Screening crystals with the Heusler structure for volume per atom

Which of 17 crystals with the Heusler structure has a volume per atom of 18.72 Å³, within 0.40 Å³? The volume per atom is calculated with PBEsol in VASP 6.6.1, one candidate at a time.

The mean atomic mass is already known for each candidate:

\begin{tabular}{lr}
\hline
candidate & mean atomic mass (u) \\
\hline
CaHoPd2 & 104.46 \\
LuNi2Sn & 102.77 \\
ScZn2Ni & 58.60 \\
LuPd2Sb & 127.39 \\
TiZnNi2 & 57.66 \\
TiAgPd2 & 92.14 \\
NiAg2Sn & 98.29 \\
VGaNi2 & 59.51 \\
Li2LaIn & 66.90 \\
TaAgRu2 & 122.74 \\
LiAg2P & 63.41 \\
LiGaAg2 & 73.10 \\
VInFe2 & 69.36 \\
BeFeCo2 & 45.68 \\
LiAl2Ni & 29.90 \\
MnAlPd2 & 73.69 \\
LiRuPb2 & 130.60 \\
\hline
\end{tabular}

For crystals with the Heusler structure, earlier results link the mean atomic mass to the volume per atom: where the mean atomic mass is higher, the volume per atom is mostly larger. The choice of candidates follows this.

NiAg2Sn comes first and gives a volume per atom of 16.31 Å³. The result falls short of the target. TaAgRu2, whose mean atomic mass is higher at 122.74 u, follows and gives 15.09 Å³. The result for TaAgRu2 moved away from the target, against the rule of thumb. So the mean atomic mass is not all that counts, and the search goes on. Since the value is below the target, LiRuPb2 is chosen for its higher mean atomic mass of 130.60 u. Its result is 18.77 Å³. This is the crystal sought. The search took three runs.